Finding the biaxial strain in the (0001) plane that gives Zn2SiSnO6 (R3) a chosen strain normal to the plane

We want to find the biaxial strain in the (0001) plane at which Zn2SiSnO6 (R3) has a strain normal to the plane of 1.48 %, give or take 0.10 %. To get there we run PBE calculations in the unnamed plane-wave code. Keep in mind that runs are possible only at -2.4, -1.2, +1.2 and +2.4 %, and at no other setting.

First we try +2.4 %. The result is -0.66 %. Here the physics tells us where to go: a crystal that is stretched in a plane usually gets thinner across it. Our value is too low, so we step to +1.2 % and get -0.47 %. Closer, but not there yet. Going further, to -1.2 %, gives 0.66 %. A straight line through the last two runs reaches the target at about -2.9 %. The nearest setting we can use is -2.4 %, and it gives 1.44 %. Close enough, so no further runs are needed.